At which biaxial strain in the (0001) plane does the strain normal to the plane of TiCo6Mo (P-6m2) reach −1.321 %, within 0.100 %? This was determined by PBEsol calculations in the unnamed plane-wave code. The available settings are limited to -2.4, -1.2, +1.2 and +2.4 %.

A first calculation at +1.2 % gives a value of −0.670 %.

The result up to this point is too high. Given that a crystal that is stretched in a plane usually gets thinner across it, the setting +2.4 % is taken next, and it gives −1.338 %.

This value meets the target within the tolerance, and the search is therefore complete.